# Adjusting the share of P replaced by Sb to obtain a chosen lattice parameter c for GaAlP2 (Cm)

At which share of P replaced by Sb does the lattice parameter c of GaAlP2 (Cm) come to 11.1190 Å, within 0.0900 Å? This is determined here by calculations with PBEsol, carried out in VASP. Only the settings 0, 33.3, 50, 83.3 and 100 % were available for the runs.

We start at 50 %, where the calculation yields 11.5894 Å.

The first value lies above the target, but with only one point the direction is unclear. A second run at 33.3 % gives 11.3398 Å.

The last step went in the right direction but not far enough, so the next run is at 0 %, further on. It gives 10.9051 Å.

Both neighbouring settings, 0 % and 33.3 %, miss the tolerance, although the target of 11.1190 Å lies between their results. The search therefore reports 0 % as the closest, with 10.9051 Å. Interpolating linearly between the two results gives an estimate of about 16 %.